Which of 11 crystals that contain niobium has a density of 9.71 g/cm³, within 0.20 g/cm³? The density is calculated with PW91 in GPAW, one candidate at a time. Candidates with their known mean atomic mass:

| candidate | mean atomic mass (u) |
|---|---|
| NbCu (NiAs type) | 78 |
| Nb3Ga (Pm-3n) | 87 |
| NbAlRu2 (Heusler) | 81 |
| NbN (WC type) | 53 |
| NbMnRu2 (Heusler) | 87 |
| NbIr (P4/mmm) | 143 |
| NbW (CsCl type) | 138 |
| NbIrRu2 (Heusler) | 122 |
| TaNbC2 (P4/mmm) | 74 |
| TaNbN2 (Imm2) | 75 |
| KNbO3 (cubic perovskite) | 36 |

The choice is guided by earlier results for crystals that contain niobium: where the mean atomic mass is higher, the density is mostly higher as well.

The first candidate is NbAlRu2, with a density of 9.04 g/cm³. That is too low, so the next candidate has a higher mean atomic mass: NbMnRu2, at 87 u. It gives 9.79 g/cm³. This is the crystal that was looked for, so the search ends.